## Selection by Debye temperature among crystals that contain zirconium

SevenNet-0 calculations in SevenNet 0.13.0, one candidate at a time, seek a Debye temperature of 364 K (within 20 K) among 14 crystals that contain zirconium. Earlier calculations give the following values of volume per atom for the candidates:

| candidate | volume per atom (Å³) |
|---|---|
| Zr3Au4 (R-3) | 20.045 |
| Zr6SnPbO8F12 (F-43m) | 12.102 |
| ZrHf3Se8 (Pmm2) | 23.567 |
| Zr2SeN (P4/mmm) | 16.322 |
| Ba2ZrSnO6 (P4/mmm) | 15.051 |
| Zr2HfNbO8 (C222) | 14.442 |
| Zr2HfN3 (C2/m) | 12.100 |
| Zr4NbN5 (Immm) | 12.089 |
| Zr2VRu3Si3 (Amm2) | 15.342 |
| ZrTaC2 (P4/mmm) | 12.069 |
| ZrGe2SnO8 (Cmmm) | 11.324 |
| SrZrC4 (C2/m) | 14.265 |
| Zr2TiSiO8 (I-4) | 10.596 |
| Zr4C3O (R-3m) | 12.930 |

In earlier results for crystals that contain zirconium, the Debye temperature is mostly lower where the volume per atom is larger. Candidates are chosen accordingly.

1. The first candidate is Zr2TiSiO8, with a Debye temperature of 471 K.
2. The result is too high, so Zr4C3O follows, with a larger volume per atom of 12.930 Å³. It yields 558 K.
3. With Zr4C3O, the result moves away from the target despite its volume per atom. The search proceeds. To bring the value down, Zr3Au4 with a larger volume per atom (20.045 Å³) is calculated next: 148 K.
4. A straight line through the last two points calls for a volume per atom of about 16.297 Å³. Zr2SeN, whose volume per atom is 16.322 Å³, comes nearest and gives 351 K.

The value falls inside the tolerance, so the search stops with this crystal.